## Exercise: the biaxial strain in the (0001) plane that gives GaN (wurtzite) a chosen strain normal to the plane

The strain normal to the plane of GaN (wurtzite) is to reach 0.37 %, within 0.07 %, by a suitable choice of biaxial strain in the (0001) plane. Calculations with PBEsol in VASP 6.6.1 find it. The search is restricted to -1.5, -0.75, +0.75 and +1.5 %, since no other settings can be run.

At +1.5 %, the first run gives −0.71 %. Because a crystal that is stretched in a plane usually gets thinner across it, a result that is too low calls for +0.75 % next. It gives −0.36 %.

The last two runs, joined by a straight line, meet the target at about −0.81 %. At −0.75 %, the nearest setting, the result is 0.36 %. This matches 0.37 % within the tolerance, which ends the search.

All runs described above appear in the table below, in the sequence in which they were carried out.

| strain (%) | normal strain (%) |
|---|---|
| 1.5 | −0.71 |
| 0.75 | −0.36 |
| −0.75 | 0.36 |